We seek, among 13 crystals that contain titanium, a crystal whose effective hole mass is 1.520 mₑ, to within 0.070 mₑ. Candidates are calculated one after another with PBE in CP2K.

Previous calculations supply the minimum direct gap for all candidates. They are listed below.

| candidate | structure | minimum direct gap (eV) |
|---|---|---|
| TiSi4C5 | R3m | 1.2 |
| Hf2TiSiO8 | I-4m2 | 3.6 |
| TiCdSbN | P3m1 | 0.8 |
| Sr3Ti2SnO9 | P-3m1 | 2.6 |
| Ba2TiPbO6 | Amm2 | 1.0 |
| Mg2TiSnO6 | R3 | 3.0 |
| ZrTiSn2O8 | I-4 | 2.2 |
| Zr3TiO8 | I-42m | 3.5 |
| Ba3HfTi2O9 | Cmmm | 2.2 |
| BaSrHfTiO6 | F-43m | 2.4 |
| SrTiO3 | P6_3/mmc | 1.8 |
| ZrTiO4 | P-42_1m | 2.4 |
| KYTi2O6 | P4/mmm | 2.0 |

Among crystals that contain titanium, a larger minimum direct gap has mostly gone with a larger effective hole mass in earlier results. The search uses this to choose among the candidates.

We begin with Ba2TiPbO6, which gives 1.332 mₑ. Too low a result points to a crystal with a larger minimum direct gap. The choice is TiSi4C5, with 1.2 eV. It yields 0.888 mₑ. With TiSi4C5, the search moves away from the target. The minimum direct gap clearly does not account for everything. We proceed nonetheless. The next candidate, SrTiO3, has a larger minimum direct gap of 1.8 eV, since the last result was too low. It gives 1.477 mₑ. The result falls within the tolerance around the target. This crystal is therefore the one looked for, found after three runs.